We want to know the pressure for which the Fermi velocity of TiSiTe2 (Pmm2) comes to 2.621 ×10⁵ m/s within 0.010 ×10⁵ m/s. Calculations with rev-vdW-DF2, carried out in VASP, will tell us. The set of possible settings is fixed: runs can be made at 0, 1.5, 3 and 4.5 GPa, but not at any other value.

We begin with a run at 3 GPa, which gives 2.595 ×10⁵ m/s. The value lies below the target. Since one run does not show the direction, we try 4.5 GPa next, which gives 2.654 ×10⁵ m/s. Although the target of 2.621 ×10⁵ m/s lies between the results for 3 GPa and 4.5 GPa, which are neighbours among the available settings, neither result is close enough to count. The best we can report is 3 GPa, giving 2.595 ×10⁵ m/s. Interpolating linearly between the two results suggests that the target would be reached at about 3.7 GPa.